### Finding a crystal with a chosen band gap among crystals of space group Pm that contain sulfur

This section searches 11 crystals of space group Pm that contain sulfur for a band gap of 2.8 eV within 0.1 eV. Each candidate is calculated in turn with r2SCAN in VASP. Before these calculations, the crystal structures are relaxed with LDA.

The table below lists the known mean atomic mass of every candidate.

| candidate | mean atomic mass (u) |
|---|---|
| CdCoSb2S2 | 79.83 |
| TaVS5 | 56.03 |
| Mg3ZnCd4S8 | 52.78 |
| Ta3VS10 | 65.31 |
| Zn8Cd2Te5Se4S | 86.69 |
| Zn8Cd2Te3Se4S3 | 77.14 |
| Mg3Zn2Cd3S8 | 49.84 |
| Zr3HfPb4S12 | 83.28 |
| Zn8Cd2TeSe4S5 | 67.58 |
| Na2H2SO | 16.01 |
| Mg3Zn4CdS8 | 43.96 |

Earlier results establish a rule that holds for crystals of space group Pm that contain sulfur: as the mean atomic mass rises, the band gap mostly falls. This rule steers the search. For the first candidate, Zn8Cd2TeSe4S5, the calculation yields 1.6 eV. Since the result is too low, the next candidate has a lower mean atomic mass. We choose Mg3Zn2Cd3S8 (49.84 u) and obtain 2.6 eV. A straight line through the last two results crosses the target at a mean atomic mass near 46.29 u. We therefore calculate Mg3Zn4CdS8, whose mean atomic mass of 43.96 u is closest, and get 2.8 eV. The value lies within the tolerance, so this is the crystal in question and no further candidates need checking.